Among 11 crystals of three elements, one with an estimated Vickers hardness of 5.01 GPa (tolerance 0.50 GPa) is sought. Each candidate is calculated in turn with PET-OMat-S+D3(BJ) in UPET. Earlier calculations give the bulk modulus of each candidate:

```
candidate	structure	bulk modulus (GPa)
SiGe5N8	I-4	200
Al4P3N	Amm2	97
Ge3Sn3N8	R3	120
GaIn2N3	I-4m2	140
Ga3AsP2	Imm2	76
AlGa4P5	R3m	83
Si3Ge3N8	R3	224
Ga2InSb3	P6_3mc	45
Al3SbAs2	C222_1	66
InAlSb2	R3m	45
Al2PN	R3m	117
```

For crystals of three elements, earlier results link a higher bulk modulus mostly to a higher estimated Vickers hardness. The next candidate is picked accordingly.

The first candidate is Ga3AsP2, with an estimated Vickers hardness of 7.00 GPa. Too high, hence Ga2InSb3, with bulk modulus 45 GPa, which is lower. It gives 3.54 GPa. Linear estimate from the last two results: bulk modulus about 58 GPa. Closest remaining: Al3SbAs2 at 66 GPa, result 5.35 GPa. This crystal is therefore the answer, found after three runs.